## Searching crystals that contain rhodium for a target volume per atom

Among 11 crystals that contain rhodium, we look for a volume per atom of 16.49 Å³ within 0.30 Å³, computing each candidate with PBEsol in VASP 6.6.1. The following table gives the known mean atomic mass of each candidate:

\begin{tabular}{lrr}
\hline
candidate & structure & mean atomic mass (u) \\
\hline
Al4CuRh & P4/mmm & 45.73 \\
Cd4AuRh & I422 & 124.92 \\
Ti2Zn3Rh3 & Fmmm & 75.08 \\
AuRhBi4 & I422 & 189.30 \\
Cu4AgRh & R-3m & 77.49 \\
RhIr & Pmmm & 147.56 \\
CuRh & R-3m & 83.23 \\
Nb6CoRh & Pm-3 & 89.91 \\
NaTl2RhF6 & Fm-3m & 64.86 \\
RhPb & P6/mmm & 155.06 \\
Cd2Rh & P4/mmm & 109.24 \\
\hline
\end{tabular}

For crystals that contain rhodium, earlier results link a higher mean atomic mass with a larger volume per atom in most cases. The next choice relies on this.

We begin with RhPb and find 20.57 Å³.

This is too high, so we take a crystal with a lower mean atomic mass next: Cd2Rh, whose mean atomic mass is 109.24 u. It gives 20.39 Å³.

To lower the result, we pick NaTl2RhF6, whose mean atomic mass is lower at 64.86 u. The calculation gives 15.14 Å³.

A straight line through the last two results puts the target at a mean atomic mass of about 76.27 u. Among the remaining candidates Ti2Zn3Rh3 comes nearest (75.08 u), and it gives 13.82 Å³.

For Ti2Zn3Rh3 the value moves the wrong way. The mean atomic mass guides the search only in part, and we continue. Since the result is too low, we go to a higher mean atomic mass: Nb6CoRh, at 89.91 u, gives 16.22 Å³.

This crystal is the one the search looks for, and the search ends after five runs.